To find which of 11 crystals that contain indium has a band gap of 1.97 eV within 0.10 eV, candidates are calculated singly with B3LYP in VASP 6.6.1. The crystal structures were relaxed beforehand with PBEsol. For each candidate, the mean atomic mass is known in advance:

| candidate | structure | mean atomic mass (u) |
|---|---|---|
| GaInCu2O4 | P-3m1 | 46.95 |
| Al3InSb4 | R3m | 85.35 |
| ScGa2InN4 | P-42m | 44.41 |
| KIn3Sb2Te2 | P-4m2 | 110.28 |
| In2Si2O7 | C2/m | 36.16 |
| ScInN2 | Cmmm | 46.95 |
| Al5Ga3In2Sb10 | Pm | 89.57 |
| In3P2N | P3m1 | 70.07 |
| Y2Sc3InN6 | P3m1 | 42.63 |
| La2ScInO6 | Fm-3m | 53.36 |
| Sc5In2N7 | C2/m | 39.46 |

Among crystals that contain indium, a higher mean atomic mass has mostly gone with a smaller band gap in earlier results. The search uses this to pick the next candidate. The search starts with In3P2N, which gives 0.43 eV. The target lies above this value, so Y2Sc3InN6, at a lower mean atomic mass of 42.63 u, is calculated next: 1.85 eV. Linear estimation places the target at a mean atomic mass near 40.31 u. Among the candidates left, Sc5In2N7 lies nearest, at 39.46 u, and its result is 2.37 eV. Expected range for the mean atomic mass: 39.46 u to 42.63 u, from the results so far and the search rule. Target: 1.97 eV. No untried candidate falls inside this range. Nearest computed value: 1.85 eV, for Y2Sc3InN6.